Screening electronic permittivities of crystals of three elements

The aim is an electronic permittivity of 5.5, within 0.2, among 11 crystals of three elements. Each candidate gets its own r2SCAN calculation in the unnamed code. Minimum direct gaps for each candidate, from earlier calculations:

| candidate | structure | minimum direct gap (eV) |
|---|---|---|
| LiBiO3 | R-3 | 1.949 |
| Al5B3N8 | Pm | 4.534 |
| Ba3As2O8 | R-3m | 5.381 |
| AlGa2N3 | I-4m2 | 2.927 |
| ScVO4 | I4_1/a | 2.774 |
| Ca2SiO4 | I4/mmm | 5.714 |
| Zn2TeSe | I-42d | 1.734 |
| NbBiO4 | P2/c | 2.549 |
| Mg2BrCl3 | P-6m2 | 3.584 |
| MgCd2Se3 | Cc | 1.742 |
| In2CdTe4 | I-4 | 1.353 |

For crystals of three elements, past results show a larger minimum direct gap usually together with a lower electronic permittivity. Candidates are picked accordingly.

In2CdTe4 is calculated first and gives 8.2. Too high. Next is Mg2BrCl3, which has a larger minimum direct gap (3.584 eV), giving 2.7. The two most recent results, joined by a straight line, point to a minimum direct gap of roughly 2.448 eV. NbBiO4, with 2.549 eV, is the nearest remaining candidate, and its calculation gave 6.3. A linear estimate from the last two results places the target near a minimum direct gap of 2.779 eV. The closest remaining candidate is ScVO4 (2.774 eV), which gives 5.5. Close enough to 5.5. This crystal is the one, found after four runs.